Using r2SCAN in VASP 6.6.1, we calculate the minimum direct gap of 12 sheets that contain tin in sequence until one reaches 3.06 eV within 0.10 eV. Previous calculations provide the following values of mean nearest-neighbour distance for the candidates:

| candidate | mean nearest-neighbour distance (Å) |
|---|---|
| Sn2BiPCl2 | 2.4479 |
| SnBiSbSe4 | 2.8895 |
| GaSnSbS4 | 2.6437 |
| Sn3TeSeS4 | 2.6207 |
| GeSn2Se3S3 | 2.5226 |
| CdSnTe2 | 2.8317 |
| Hf2GeSnO6 | 2.0428 |
| ZnSnS2 | 2.4231 |
| SnTe | 2.9067 |
| PtSnTe4 | 2.7450 |
| SnO2 | 2.0960 |
| HfSn2Se6 | 2.6938 |

The choice of the next candidate follows a trend seen in earlier results for sheets that contain tin: a larger mean nearest-neighbour distance mostly accompanies a smaller minimum direct gap.

For GeSn2Se3S3, the first candidate, the minimum direct gap comes out as 1.43 eV. Since the value lies below the target, we choose SnO2, a crystal with a smaller mean nearest-neighbour distance (2.0960 Å). It returns 3.98 eV. This is too high, so a crystal with a larger mean nearest-neighbour distance follows: ZnSnS2, with 2.4231 Å. It gives 2.30 eV. Outcome of the search: no match. The guiding rule and the data so far call for a mean nearest-neighbour distance between 2.0960 Å and 2.4231 Å. No untried candidate lies in this window. Across three runs, the closest value, 2.30 eV, was obtained for ZnSnS2.